For LaAlO3 (cubic perovskite), the question is which biaxial strain in the (001) plane yields a density of 6.65 g/cm³ within 0.02 g/cm³. Calculations with revPBE+D3(BJ), carried out in CP2K 2026.2, provide the answer. No settings other than -2, -1, 0, +1 and +2 % were considered in the runs.

Starting at 0 %, the result is 6.58 g/cm³. The current value is too low, and the physics offers a clear guide here: stretching a crystal usually lowers its density. Following this, the search turns to -2 %, where the value is 6.75 g/cm³.

A linear estimate from the last two results places the target near -0.8 %. We therefore run at -1 %, the closest available setting, and obtain 6.66 g/cm³. This meets the target of 6.65 g/cm³ within the tolerance, which concludes the search after three runs.